**Which of the crystals of two elements has the wanted maximum zone-centre phonon frequency without LO shift**

A maximum zone-centre phonon frequency without LO shift of 617.06 cm⁻¹, within 20.00 cm⁻¹, is sought among 10 crystals of two elements. The maximum zone-centre phonon frequency without LO shift of each candidate is obtained separately from a CHGNet 0.3.0 calculation in the chgnet package. The following table gives, for each candidate, the volume per atom obtained in earlier calculations.

| candidate | volume per atom (Å³) |
|---|---|
| WO3 (ReO3 type) | 14.439 |
| LaB6 (Pm-3m) | 10.265 |
| Si3Ge (R3m) | 21.192 |
| TaB2 (P6/mmm) | 9.287 |
| MoGe2 (I4/mmm) | 15.476 |
| CuSn (NiAs type) | 19.415 |
| Sn6O (P-31m) | 24.769 |
| IrSi (P2_13) | 13.581 |
| ZnO (wurtzite) | 12.400 |
| CuAu (P4/mmm) | 14.968 |

Within crystals of two elements, previous results suggest that a larger volume per atom usually comes with a lower maximum zone-centre phonon frequency without LO shift, so the volume per atom serves as a guide.

1. First to be calculated is CuSn, which comes out at 192.61 cm⁻¹.
2. The value is too low, which points to a smaller volume per atom. The next choice, IrSi at 13.581 Å³, yields 214.79 cm⁻¹.
3. That is too low, so a crystal with a smaller volume per atom is chosen next: TaB2, whose volume per atom is 9.287 Å³. It gives 625.62 cm⁻¹.

The crystal TaB2 meets the target with 625.62 cm⁻¹, after three runs.